Which of the crystals of three elements comes closest to the target volume per atom

Which of 9 crystals of three elements has a volume per atom of 17.111 Å³, within 0.300 Å³? To answer this, we calculated the volume per atom of the candidates one at a time, with PET-MAD-S 1.6 in UPET 0.3.1. The table below gives the mean atomic mass of each candidate, which was known before the search began.

| candidate | mean atomic mass (u) |
|---|---|
| HfSiSe (P4/nmm) | 95 |
| Mg5Te4S (R3m) | 66 |
| TaTlF8 (Amm2) | 54 |
| MgSbF5 (P2_1/c) | 34 |
| Al2Ga2Cu7 (P-6m2) | 58 |
| LiAuPd2 (Heusler) | 104 |
| CuSbS2 (C2/m) | 62 |
| VInO4 (I4_1/a) | 38 |
| ScGa5N6 (P3m1) | 40 |

For crystals of three elements, previous results indicate that the volume per atom tends to be larger where the mean atomic mass is higher, and the choice of the next candidate followed this trend. We began with VInO4 and obtained a volume per atom of 10.978 Å³. That was lower than wanted, so the search continued with CuSbS2, which has a higher mean atomic mass at 62 u. Its result was 18.901 Å³. A linear estimate from the latest two points places the target at a mean atomic mass of about 57 u, and Al2Ga2Cu7, whose mean atomic mass of 58 u is closest among those left, gave 13.065 Å³. After three runs, the search closes without finding the crystal it was looking for. The rule behind the search, applied to the results so far, calls for a mean atomic mass between 58 u and 62 u, but no candidate that remains untried lies within those bounds. Of the crystals computed, CuSbS2 came closest, with 18.901 Å³.